I search for the strain along [100] under uniaxial stress at which the minimum direct gap of ScInN2 (Cm) comes to 0.91 eV, accepting a deviation of 0.01 eV. Each run is a PBEsol calculation in GPAW 26.7.0. I can only carry out calculations at -3.6, -2.4, -1.2 and 0 % and at no other setting.

At 0 % I obtain 0.88 eV. Starting from the extreme setting gave a value that is too low, so I move inward to -1.2 %. The result is 0.91 eV. That is close enough to the target of 0.91 eV, and I stop.